**Selection by change in volume per atom among lanthanum-doped crystals**

The search concerns which of 9 lanthanum-doped crystals has a change in volume per atom of 1.0 % to within 0.1 %. Candidates are evaluated one by one using PBEsol in the unnamed code.

The following table lists the candidates together with their distance to the site's neighbours, taken from earlier calculations.

| candidate | crystal structure | defect | mean distance to neighbours (Å) |
|---|---|---|---|
| ThPtSn | half-Heusler | La-doped, cell of 24 atoms | 2.9897 |
| Ca2NbBiO6 | Amm2 | La-doped, cell of 40 atoms | 2.3450 |
| ZrO2 | rutile | La-doped, cell of 24 atoms | 2.3323 |
| SrPt3P | P4/nmm | La-doped, cell of 30 atoms | 3.2358 |
| ThPt2 | cubic Laves | La-doped, cell of 24 atoms | 3.2461 |
| CaNbPd6 | P4/mmm | La-doped, cell of 32 atoms | 2.9028 |
| SrPt2Si | P6_222 | La-doped, cell of 36 atoms | 3.4960 |
| ThTiB4 | Cmmm | La-doped, cell of 24 atoms | 2.9106 |
| ThSbTe | P4/nmm | La-doped, cell of 24 atoms | 3.2863 |

The choice of candidates is guided by earlier results for lanthanum-doped crystals, in which those with a larger distance to the site's neighbours mostly show a smaller change in volume per atom.

La-doped ThTiB4 is calculated first and gives 0.4 %. The value falls short of the target, so a candidate with a smaller distance to the site's neighbours is chosen. For La-doped CaNbPd6 (2.9028 Å), 1.0 % is obtained. The target of 1.0 % is thus met by this crystal, and no further candidates were examined.